We want to find, among 9 crystals with the cubic perovskite structure, one whose mean nearest-neighbour distance is 3.457 Å to within 0.030 Å. Each candidate is calculated in turn with CHGNet 0.3.0 in the chgnet package. The mean atomic mass is already known for every candidate and is listed below.

<table>
<tr><th>candidate</th><th>mean atomic mass (u)</th></tr>
<tr><td>BaRuO3</td><td>57</td></tr>
<tr><td>SrHfO3</td><td>63</td></tr>
<tr><td>RbHgF3</td><td>69</td></tr>
<tr><td>SrTiO3</td><td>37</td></tr>
<tr><td>YAlO3</td><td>33</td></tr>
<tr><td>CsPbI3</td><td>144</td></tr>
<tr><td>HfPbO3</td><td>87</td></tr>
<tr><td>CsGeCl3</td><td>62</td></tr>
<tr><td>EuTiO3</td><td>50</td></tr>
</table>

Among crystals with the cubic perovskite structure, a higher mean atomic mass has mostly gone together with a larger mean nearest-neighbour distance in earlier results. We use this to choose the next candidate.

For SrTiO3, the first candidate, the calculation yields 2.135 Å. Because the result is too low, we choose CsPbI3 next, whose mean atomic mass of 144 u is higher. Its value is 3.470 Å. This crystal therefore fulfils the search, which ends after two runs.